Which of 14 films that contain tungsten has a surface energy of 1.552 J/m², within 0.080 J/m²? We calculate the surface energy for one candidate at a time, using PBEsol in Quantum ESPRESSO. Earlier calculations give the mean nearest-neighbour distance of each candidate. The table below lists these values.

| candidate | crystal structure | film | mean nearest-neighbour distance (Å) |
|---|---|---|---|
| NbWO4(010) | Cmmm | 3.5 Å | 1.960 |
| Ta2W2Mo3(110) | C2/m | 8.7 Å | 2.630 |
| TaW(010) | Cmm2 | 6.9 Å | 2.725 |
| FeCo2WP2(100) | Pmn2_1 | 5.4 Å | 2.218 |
| WMoC(100) | Pca2_1 | 9.0 Å | 2.069 |
| TaW2(001) | Fmmm | 6.8 Å | 2.741 |
| WO3(11-20) | P6/mmm | 12.3 Å | 1.822 |
| TaWO4(100) | Cmmm | 7.0 Å | 1.957 |
| TiWSi2Ge2(110) | F222 | 4.1 Å | 2.469 |
| AlCoCuW(110) | P4mm | 3.9 Å | 2.396 |
| Co2W2BP(010) | Pmn2_1 | 11.7 Å | 2.212 |
| Nb2RuWN3(100) | Imm2 | 8.4 Å | 2.065 |
| Ta2WMo2(010) | Fmmm | 6.8 Å | 2.700 |
| TiCu2AgW(110) | I4mm | 5.7 Å | 2.597 |

Among films that contain tungsten, a larger mean nearest-neighbour distance has mostly gone with a higher surface energy in earlier results. This helps us decide which candidate to try. We begin with Co2W2BP(010). Its surface energy comes out as 3.038 J/m². We are above the target, so the next crystal should have a smaller mean nearest-neighbour distance. WO3(11-20) fits, with 1.822 Å, and gives 1.351 J/m². The last two results define a straight line. It reaches the target at a mean nearest-neighbour distance of roughly 1.868 Å, so we take TaWO4(100), with 1.957 Å. The result is 1.487 J/m². This crystal meets the target of 1.552 J/m². The search took three runs.